The task: among 11 crystals of space group I-4m2, find one whose longitudinal speed of sound is 5.2 km/s, within 0.1 km/s. We run r2SCAN in VASP 6.6.1 for one crystal at a time. Earlier calculations give the volume per atom of each candidate. Here they are.

| candidate | volume per atom (Å³) |
|---|---|
| In2CuAsTe2 | 29.71 |
| MgCd2Te3 | 34.73 |
| Al3SbAs2 | 24.97 |
| Si2Ge | 20.89 |
| AlGa2Sb3 | 29.14 |
| In2CuAsSe2 | 25.90 |
| GaIn2Sb2P | 29.79 |
| In2BAsP2 | 21.18 |
| Mg3Se2S | 24.92 |
| Mg3Hg2S5 | 23.95 |
| In2CuBiSe2 | 28.86 |

We can lean on earlier results for crystals of space group I-4m2. In those, crystals with a larger volume per atom mostly had a lower longitudinal speed of sound. The choice follows this trend.

We begin with AlGa2Sb3 and get 4.4 km/s. We are below the target. So we look for a smaller volume per atom. In2CuAsSe2, at 25.90 Å³, gives 4.1 km/s. In2CuAsSe2 moved us away from the target. The volume per atom alone does not decide the result. The search continues. We are below the target. So we look for a smaller volume per atom. In2BAsP2, at 21.18 Å³, gives 5.2 km/s. The search is over after three runs: this crystal is the one we were looking for.